Which of 13 crystals of three elements has a volume per atom of 23.9 Å³, to within 0.8 Å³? Each candidate is calculated in turn with PBE in VASP 6.6.1. Known values of mean atomic mass for the candidates are as follows.

\begin{tabular}{lrr}
\hline
candidate & structure & mean atomic mass (u) \\
\hline
CdSnSe2 & P4/mmm & 97.27 \\
Ba2ZnP2 & P4\_2/mcm & 80.40 \\
LaHfSb3 & cubic perovskite & 136.54 \\
Zn2GeN2 & I4/mmm & 46.28 \\
Li3GaC & P6\_3/mmc & 20.51 \\
Ga4BiP3 & P-4m2 & 72.60 \\
Ga3BAs2 & Immm & 61.64 \\
ScTa2N3 & P4/mmm & 74.81 \\
HfSnSe4 & P4/mmm & 102.18 \\
GaSi2S2 & P4/mmm & 38.00 \\
CdTeSe4 & F-43m & 92.65 \\
K3TaH6 & Fm-3m & 30.43 \\
TiBrF3 & P6\_3mc & 36.95 \\
\hline
\end{tabular}

Earlier results for crystals of three elements show that those with a higher mean atomic mass mostly have a larger volume per atom, which guides the choice of candidate. The search starts with Ba2ZnP2, which gives 29.6 Å³. This is too high, so a crystal with a lower mean atomic mass is tried next: Ga3BAs2, whose mean atomic mass is 61.64 u. It gives 18.1 Å³. A linear estimate from the last two results points to a mean atomic mass of roughly 71.10 u. The closest remaining candidate is Ga4BiP3, at 72.60 u, which gives 23.6 Å³. This crystal is therefore the one that was looked for, and no further candidates need checking.